The question for this entry: at which biaxial strain in the (11-20) plane does the density of YScIn2N4 (P3m1) reach 5.47 g/cm³, within 0.02 g/cm³? We answer it with PBEsol calculations in Quantum ESPRESSO 7.5. The setup allows runs at -3, -1.5, 0, +1.5 and +3 % and at nothing in between.

Starting point: 0 %, which gives 5.63 g/cm³. The value so far is too high. Since stretching a crystal usually lowers its density, the next setting to try is +1.5 %, which gives 5.55 g/cm³. The linear estimate from the two latest results is about +3.0 %. At +3 %, the nearest available setting, the result is 5.47 g/cm³. The result lies within the tolerance, and we stop the search at this point.